## Searching crystals that contain fluorine for a given minimum direct gap

This search goes through 9 crystals that contain fluorine for a minimum direct gap of 5.4 eV, within 0.2 eV. PBEsol calculations in Quantum ESPRESSO treat one candidate at a time. Atomic positions and cells were first relaxed with r2SCAN. Known mean atomic mass of the candidates:

| candidate | mean atomic mass (u) |
|---|---|
| MgF2 (rutile) | 21 |
| BaSnF6 (R-3) | 46 |
| K2PbF6 (Fm-3m) | 44 |
| BaCdPF (P4/nmm) | 75 |
| CaF2 (fluorite) | 26 |
| K2SiF6 (Fm-3m) | 24 |
| CaClF (P6_3/mmc) | 32 |
| CdF2 (fluorite) | 50 |
| MgF2 (fluorite) | 21 |

The choice is guided by earlier results for crystals that contain fluorine: where the mean atomic mass is higher, the minimum direct gap is mostly smaller.

For BaCdPF, the first candidate, the minimum direct gap comes out as 1.0 eV.

Since the value is too low, K2PbF6 is tried next for its lower mean atomic mass of 44 u. It gives 3.6 eV.

Linear estimate: a mean atomic mass of about 23 u. Nearest remaining candidate: K2SiF6, at 24 u. Result: 7.6 eV.

By a straight line through the two latest results, the target lies near a mean atomic mass of 35 u. CaClF, at 32 u, is nearest and gives 5.5 eV.

That matches 5.4 eV within the tolerance. The search stops after four runs.